The task: among 10 crystals that contain calcium, find one with a bulk modulus of 32.5 GPa, within 4.0 GPa. Each candidate takes an AM05 calculation in SIESTA 5.4.2, run one after another.

Earlier calculations give the mean nearest-neighbour distance of each candidate:

```
candidate            mean nearest-neighbour distance (Å)
CaCu2S2 (I4/mmm)                                    2.50
Ca3In2 (P4/mbm)                                     3.23
NaCaLaCl6 (P312)                                    2.76
CaIn2Te4 (I-4)                                      2.86
CaPd2 (cubic Laves)                                 2.84
CaClF (P4/nmm)                                      2.55
CaSnO3 (R-3)                                        2.13
CaO (rock salt)                                     2.40
SrCaO2 (R-3m)                                       2.46
NaCaLaBr6 (P312)                                    2.91
```

Among crystals that contain calcium, a larger mean nearest-neighbour distance mostly goes with a lower bulk modulus, according to earlier results. This helps us choose. The first candidate is CaSnO3, with a bulk modulus of 122.5 GPa. The result is above the target, so we move to a larger mean nearest-neighbour distance. The crystal CaPd2, at 2.84 Å, gives 110.8 GPa. To come down, we choose Ca3In2, whose mean nearest-neighbour distance is larger, at 3.23 Å. Its result is 32.0 GPa. So this is the crystal we wanted, found after three runs.